Screening crystals that contain zinc by elastic constant C11

Our target is an elastic constant C11 of 62 GPa, with a tolerance of 3 GPa, somewhere among 9 crystals that contain zinc. We calculate the candidates one by one with AM05 in VASP 6.6.1. The table below lists the mean nearest-neighbour distance of every candidate, as known from earlier calculations.

| candidate | structure | mean nearest-neighbour distance (Å) |
|---|---|---|
| ZnS | zinc blende | 2.33 |
| ZnS | wurtzite | 2.33 |
| ZnSe | zinc blende | 2.45 |
| ZnO | zinc blende | 1.98 |
| Zn3Te2Se | P3m1 | 2.54 |
| Zn2SeS | P-4m2 | 2.37 |
| ZnWPb2O6 | Fm-3m | 2.11 |
| ZnCu | CsCl type | 2.52 |
| Zn3CdTe4 | P-43m | 2.67 |

To choose the next candidate, the workflow relies on earlier results for crystals that contain zinc: in these, a larger mean nearest-neighbour distance mostly comes with a lower elastic constant C11.

Our first calculation, for Zn3Te2Se, gives an elastic constant C11 of 90 GPa.

That is too high, so the next candidate has a larger mean nearest-neighbour distance: Zn3CdTe4, with 2.67 Å. It gives 63 GPa.

Since this matches 62 GPa within the tolerance, the search ends with this crystal.